This search concerns MgGeN2 (R-3m). We want the biaxial strain in the (0001) plane at which its mean nearest-neighbour distance is 2.08 Å, within 0.01 Å. All runs use PW91 in VASP 6.6.1. Pick the setting from this list: -1.5, 0, +1.5 and +3 %. Other values cannot be run.

The search starts at 0 %, with a result of 2.10 Å.

The value so far is too high. Since stretching a crystal usually moves its atoms apart, we move to -1.5 %. It gives 2.08 Å. This is close enough to 2.08 Å. We stop after two runs.